# Tuning the mean nearest-neighbour distance of RhO2 (rutile) through the biaxial strain in the (110) plane

We ask at which biaxial strain in the (110) plane the mean nearest-neighbour distance of RhO2 (rutile) reaches 1.9126 Å within 0.0040 Å, and answer this with PBEsol calculations in the unnamed plane-wave code. We compute this quantity only at -4.5, -3, -1.5 and 0 %.

The search begins at -1.5 %, which yields 1.9245 Å. Because stretching a crystal usually moves its atoms apart and the present value is too high, we choose -3 % as the next setting. It gives 1.9055 Å. The neighbouring settings -3 % and -1.5 % bracket the target of 1.9126 Å, yet both results lie outside the tolerance. Setting -3 % comes closest at 1.9055 Å. Linear interpolation between the two places the target near -2.4 %.